### Tuning the volume per atom of Ti2SnPb3O9 (Cm) through the strain along [001] under uniaxial stress

This search looks for the strain along [001] under uniaxial stress that gives Ti2SnPb3O9 (Cm) a volume per atom of 12.87 Å³, within 0.02 Å³. Each run is a calculation with r2SCAN in VASP. The calculations could be run only at -4.5, -3, -1.5 and 0 %.

A first run at 0 % returns 13.00 Å³.

The result is too high. Basic physics says that stretching a crystal usually gives it more volume. This makes -1.5 % the sensible next setting. It returns 12.88 Å³. It lies within the tolerance of the target. No further run is needed.